To find the pressure for which the Fermi velocity of CuAuO2 (R-3m) is 2.86 ×10⁵ m/s (within 0.01 ×10⁵ m/s), I ran a series of PBE calculations in VASP 6.6.1. Only 0, 2, 4, 6 and 8 GPa can be used as settings.

I started at 0 GPa, which gives 2.77 ×10⁵ m/s.

The value from the first run, taken at an end of the range, was too low. The settings left to try all lie on the same side of it. Of these, 2 GPa is next, with a result of 2.80 ×10⁵ m/s.

A straight line through the last two runs reaches the target at about 6.0 GPa. The nearest available setting is 6 GPa, which gives 2.85 ×10⁵ m/s.

This is within the tolerance of the target, so I stopped the search here.